## Tuning the Fermi velocity of NiSi2 (fluorite) by biaxial strain in the (110) plane

The aim is to find the biaxial strain in the (110) plane at which NiSi2 (fluorite) has a Fermi velocity of 6.462 ×10⁵ m/s to within 0.006 ×10⁵ m/s. Each run is a TPSS calculation in VASP 6.6.1. The accessible settings are limited to 0, +0.75, +1.5 and +2.25 %.

The first run, at +1.5 %, gives 6.410 ×10⁵ m/s. With the value too low and only one point so far, the next calculation is placed at +2.25 %, which yields 6.369 ×10⁵ m/s. The last two runs, joined by a straight line, point to about +0.55 %. At +0.75 %, the nearest setting available, the result is 6.459 ×10⁵ m/s. The value of 6.459 ×10⁵ m/s at +0.75 % is within tolerance, so the search stops after three runs.